Tuning the density of TiPtTe4 (P2/m) by pressure

For TiPtTe4 (P2/m), the density should reach 8.07 g/cm³, give or take 0.02 g/cm³. The setting varied is the pressure, and each run uses r2SCAN+D3(BJ) in VASP. Runs are available only at the following settings: 0, 0.5, 1 and 1.5 GPa.

The first run, at 0 GPa, gives 7.77 g/cm³. Going to 0.5 GPa is the natural next step, because the value is too low and pressure raises the density. The run at 0.5 GPa gives 7.88 g/cm³.

From a straight line through the two latest results, the target should be reached at roughly 1.36 GPa. At 1.5 GPa, the nearest setting available, the result is 8.07 g/cm³. The result lies within the tolerance, and the search is finished.